I search for the biaxial strain in the (001) plane that brings the maximum zone-centre phonon frequency without LO shift of LaCuSeO (P4/nmm) to 419.3 cm⁻¹ ± 1.0 cm⁻¹, calculating with PBEsol in VASP. The settings I can compute are limited to 0, +1, +2 and +3 %.

Starting at 0 %, I get 437.1 cm⁻¹. My first run used the setting at one end of the range, and its result came out too high. That leaves only settings on one side, so I ran +1 % next, which gives 428.0 cm⁻¹. Drawing a straight line through the last two results puts the target near +2.0 %. At +2 %, the nearest setting, I obtain 420.0 cm⁻¹. The value is close enough to 419.3 cm⁻¹, so I end the search after three runs.